Among 13 crystals of space group Immm, one with a density of 10.12 g/cm³ is sought. The tolerance is 0.30 g/cm³. Candidates are calculated one after the other with MACE-MPA-0 in MACE.

Each candidate's mean atomic mass is given in the following table.

| candidate | mean atomic mass (u) |
|---|---|
| Mn2Ni5 | 57.62 |
| Cr2SnPbO8 | 46.49 |
| ZnCd2O3 | 56.37 |
| Au3Ir2 | 195.07 |
| HfV3O8 | 38.28 |
| Co2PdSi6 | 43.64 |
| Li2TiO3 | 18.29 |
| LuTiB4 | 44.35 |
| Ir3SnO8 | 68.61 |
| HfMoGe2 | 104.92 |
| Ca2Cu3O5 | 35.08 |
| Nb2CoSi2 | 60.18 |
| K2MgO2 | 26.90 |

Earlier results for crystals of space group Immm show a trend. Those with a higher mean atomic mass mostly have a higher density. This guides the choice. The rule applies only to crystals of space group Immm. The search starts with LuTiB4. The result is 7.45 g/cm³. This lies below the target. The search moves to a higher mean atomic mass. The candidate is Nb2CoSi2 (60.18 u), and it gives 7.04 g/cm³. The value for Nb2CoSi2 lies further off than before. Other things besides the mean atomic mass matter. The search proceeds. Since the value was below the target, we chose a crystal with a higher mean atomic mass. The choice was HfMoGe2, at 104.92 u, which gave 10.17 g/cm³. The match is found. The search ends here, after three runs.